### Progress report: biaxial strain in the (001) plane and the density of Al3GaIn4N8 (Cm)

The question for Al3GaIn4N8 (Cm) is at which biaxial strain in the (001) plane its density reaches 5.55 g/cm³, within 0.01 g/cm³. I am answering it with PBE calculations in VASP. I have set up calculations at -0.5, 0, +0.5 and +1 % only. Settings between these values are not possible.

I started at -0.5 %, which gives 5.65 g/cm³. The value so far was too high. Since stretching a crystal usually lowers its density, I moved to +0.5 %, on the side this points to, and obtained 5.58 g/cm³.

Fitting a line to the last two runs puts the target at about +0.93 %, so I went to +1 % as the nearest setting. It gives 5.54 g/cm³. With that, the target of 5.55 g/cm³ is met within the tolerance, after three runs in total.